## Locating the share of Cd replaced by Zn at which MgCdTe2 (R3m) reaches a target mean nearest-neighbour distance

At which share of Cd replaced by Zn does the mean nearest-neighbour distance of MgCdTe2 (R3m) reach 2.67 Å, within 0.01 Å? This is answered with PBEsol calculations in the unnamed plane-wave code. Runs are available only at 0, 25, 50, 75 and 100 %.

First run, at 50 %: 2.71 Å. This is above the target. To find which way to go, a second run follows at 75 %. It gives 2.69 Å. A straight line through the last two runs reaches the target at about 100 %. The nearest available setting, 100 %, gives 2.67 Å. The target was 2.67 Å. This result is within tolerance, and the search stops here.